In this section I look among 15 crystals of space group P31m for one whose Young's modulus is 229.21 GPa, to within 7.00 GPa. Each candidate was calculated in turn with GFN1-xTB, using tblite 0.8.0. For each candidate I already have the mean nearest-neighbour distance from previous calculations, which the following table lists.

```
candidate	mean nearest-neighbour distance (Å)
YGa3In2N6	1.97
In6SbAs2P3	2.61
ScIn5N6	2.07
Cu6BrCl5	2.39
Al5InP6	2.41
SiGe8Sn3	2.51
AlGa2In3As3P3	2.45
In6P5N	2.45
ZrSi5C6	1.95
AlGa5As6	2.46
Al3Ga2BAs6	2.28
Si2GeSn	2.46
Ga6As3P2N	2.31
Si3Ge2PbC6	1.96
In6As3P2N	2.45
```

To choose among the candidates, I rely on a trend seen in earlier results for crystals of space group P31m: where the mean nearest-neighbour distance is larger, the Young's modulus is mostly lower.

The search starts with Ga6As3P2N. Its Young's modulus is 89.31 GPa.

Too low. The next choice is therefore ZrSi5C6, with a smaller mean nearest-neighbour distance of 1.95 Å. Its result is 224.68 GPa.

That matches the target of 229.21 GPa, and the search among the crystals is complete.